**Maximum atomic spin moment across films that contain nickel**

There are 8 films that contain nickel to choose from. We want one whose maximum atomic spin moment is 1.8 μB, to within 0.1 μB. The maximum atomic spin moment is calculated for each candidate in turn, with VASP at the rev-vdW-DF2 level. Before these calculations, all structures had been relaxed with PBEsol. Earlier calculations cover the density of states near the Fermi level of each candidate. The values are collected in this table.

```
candidate       crystal structure                     film  DOS within 0.2 eV of the Fermi level (states/eV per atom)
MnFeNiPt(110)                P4mm                   11.4 Å                                                      0.841
NiRh2(110)                      –   8 Å, Ni at the surface                                                      1.732
Fe3CoNiPd(010)               Amm2                    7.3 Å                                                      1.038
FeCoNi(11-20)                P3m1                    6.2 Å                                                      1.227
Co3Ni2Pt(001)                   –  10 Å, Co at the surface                                                      1.338
CeNi2B2C(100)              I4/mmm                    5.4 Å                                                      1.289
NiPt(110)                  P4/mmm                   17.1 Å                                                      1.619
CoNi(001)                   Fd-3m                    3.5 Å                                                      1.356
```

The choice is guided by earlier results for films that contain nickel. They show that a higher density of states near the Fermi level mostly comes with a smaller maximum atomic spin moment.

We start with NiPt(110). The result is 0.7 μB.

The result is below the target. The next candidate should have a lower density of states near the Fermi level. We take CoNi(001), whose density of states near the Fermi level is 1.356 states/eV per atom, and get 1.8 μB.

This is the crystal the search was after. It took two runs to find it.